Log: volume per atom of W3Si5Ge (Cm) as a function of biaxial strain in the (010) plane

Target for W3Si5Ge (Cm): a volume per atom of 13.194 Å³, within 0.030 Å³. I change the biaxial strain in the (010) plane and calculate each setting with PBEsol in VASP. Runs are possible at -3, -2, -1 and 0 % and at no other setting.

At 0 % the result is 13.634 Å³. Result is too high. From physics, stretching a crystal usually gives it more volume. Next I ran -1 %, and it gave 13.411 Å³. The last two runs, joined by a straight line, point to about -2.0 %. The closest I can take is -2 %, which gives 13.189 Å³. That matches 13.194 Å³ within tolerance. Done.

All runs from this entry, in the order I carried them out, are in the table below.

```
strain (%)  volume per atom (Å³)
0                         13.634
-1                        13.411
-2                        13.189
```